Band gap of BN (P6_3/mmc) as a function of biaxial strain in the (0001) plane

Problem: at which biaxial strain in the (0001) plane does the band gap of BN (P6_3/mmc) reach 3.161 eV, within 0.010 eV? Calculations with GFN1-xTB in tblite 0.8.0 answer this. The calculations are restricted to the settings -1, 0, +1 and +2 %.

A first calculation at 0 % returns 3.349 eV.

The value is too high, and the direction is not yet known. A second run at +1 % gives 3.259 eV.

A line through the last two points meets the target at about +2.1 %. The run at +2 %, the nearest setting, yields 3.164 eV.

This meets the target 3.161 eV within the tolerance. The search ends, having taken three runs.